Calculations with PBE in VASP are used to find the thickness of a film with (110) faces at which AlRh (CsCl type) has a density of states near the Fermi level of 0.329 states/eV per atom, within 0.007 states/eV per atom. Calculations can be performed at 6.4, 8.5, 10.6 and 12.7 Å only.

At 8.5 Å, the first run yields 0.419 states/eV per atom.

Too high, but a single run cannot show which way to move. The second run, at 12.7 Å, yields 0.325 states/eV per atom.

The target of 0.329 states/eV per atom is met within the tolerance after two runs.